This study searches 12 films with (100) faces for an electron affinity of 2.1 eV within 0.1 eV. Each candidate is evaluated in turn with PBE as implemented in CP2K. The calculations employ structures relaxed in advance with PBEsol. The band gap of each candidate, known from earlier calculations, is listed below.

| candidate | crystal structure | film | band gap (eV) |
|---|---|---|---|
| Zn2TeSe(100) | Pmn2_1 | 6.2 Å | 2.2 |
| ScNbO4(100) | Pmn2_1 | 5.1 Å | 3.2 |
| In5SbAs2P2(100) | I-4m2 | 8.6 Å | 0.7 |
| TiAg4S4(100) | I-42m | 8.8 Å | 0.6 |
| Al2B3N5(100) | C2 | 9.4 Å | 3.5 |
| Pb5Se3S2(100) | I4/mmm | 4.3 Å | 1.5 |
| HfTiO4(100) | C2/m | 15.0 Å | 2.0 |
| BiVO4(100) | P4/nbm | 11.2 Å | 1.7 |
| BaLiTeF(100) | P4/nmm | 4.5 Å | 2.2 |
| ScBS3(100) | I-4m2 | 3.4 Å | 1.1 |
| Pb6TeSe2S3(100) | C2/m | 19.2 Å | 0.2 |
| Y2Si3N4O3(100) | P-42_1m | 7.6 Å | 1.4 |

Earlier results for films with (100) faces indicate that those with a larger band gap mostly have a smaller electron affinity, and this trend guides the choice of candidates.

We begin with Y2Si3N4O3(100), for which the electron affinity is 3.0 eV. As this exceeds the target, a crystal with a larger band gap is chosen next: Zn2TeSe(100), with 2.2 eV, which gives 3.3 eV. With Zn2TeSe(100), the result diverges from the target despite the rule of thumb, suggesting that factors other than the band gap also play a role. The search goes on. With the value too high, a larger band gap is sought, and Al2B3N5(100) (3.5 eV) is selected. It returns 2.1 eV. Agreement with 2.1 eV is achieved within the tolerance, identifying this crystal as the one sought.